Using SIESTA 5.4.2 with BLYP, runs at several values of the biaxial strain in the (001) plane are made until the band gap of Ba2Bi2O5 (P2_1/c) is within 0.01 eV of 1.94 eV. All calculations start from structures that had already been relaxed with r2SCAN. Runs are available only at the following settings: -2.4, -1.2, 0, +1.2 and +2.4 %.

At 0 %, the starting point, the result is 2.00 eV. Too high so far. To find out which way to move, a second run is done at +1.2 %, with a result of 1.94 eV. The result lies within the tolerance, and the search is finished.